Biaxial strain in the (001) plane required for a given minimum direct gap of LaAl2BiO6 (P4_2/mcm)

This memo describes a search for the biaxial strain in the (001) plane at which LaAl2BiO6 (P4_2/mcm) has a minimum direct gap of 2.842 eV, with a tolerance of 0.005 eV. The calculations use PBEsol in VASP. Calculations are available only at the following settings: -3, -2, -1 and 0 %.

The first run, at 0 %, gives 2.955 eV. The first run used the setting at one end of the available range, and its result was too high. Only settings on one side therefore remain, and the next run uses -2 %. It gives 2.896 eV. The linear estimate based on the last two runs is approximately -3.8 %. The closest setting that can be used is -3 %, and it yields 2.845 eV. The result agrees with the target of 2.842 eV within the tolerance, so no further runs are needed.